Search over biaxial strain in the (001) plane for a chosen in-plane stress in Ge (diamond)

Aim: find the biaxial strain in the (001) plane at which Ge (diamond) has an in-plane stress of 1.9 GPa, within 0.4 GPa. Calculations with Tersoff in LAMMPS. Available settings for the runs: -2.4, -1.2, +1.2 and +2.4 %. No other values can be run.

The first calculation, at +2.4 %, yields 3.4 GPa.
So far the value is too high. The next run uses −1.2 %, chosen because more stretching needs more tensile stress. It gives −1.9 GPa.
The last two runs, joined by a straight line, put the target near +1.4 %. At +1.2 %, the nearest setting, the result is 1.8 GPa.
The target was 1.9 GPa, and this result is within tolerance. Done.

The table gives every run in order of execution.

<table>
<tr><th>strain (%)</th><th>in-plane stress (GPa)</th></tr>
<tr><td>2.4</td><td>3.4</td></tr>
<tr><td>−1.2</td><td>−1.9</td></tr>
<tr><td>1.2</td><td>1.8</td></tr>
</table>